I ask at which biaxial strain in the (11-20) plane the volume per atom of InCo3SnS2 (R-3m) reaches 15.50 Å³, within 0.05 Å³, and answer this with PBE calculations in GPAW. I could only run calculations at -1.5, 0, +1.5 and +3 %, so the answer is restricted to these settings.

My first run, at 0 %, gives 15.81 Å³.

At this point my result was too high. It is known that stretching a crystal usually gives it more volume, so the next setting I chose was -1.5 %, and it yielded 15.48 Å³. With 15.48 Å³ at -1.5 %, the target of 15.50 Å³ is reached after two runs.